The search concerns WSiC2 (P3m1): which share of Si replaced by Ti gives a mean nearest-neighbour distance of 1.95 Å, within 0.01 Å? It is carried out with r2SCAN in VASP 6.6.1. Calculations are possible at 0, 33.3, 66.7 and 100 % and at no other setting.

At 66.7 %, the first result is 2.00 Å. This lies above the target. For a second point, the run at 33.3 % gives 1.95 Å. With this, the target of 1.95 Å is matched within the tolerance. The search ends here.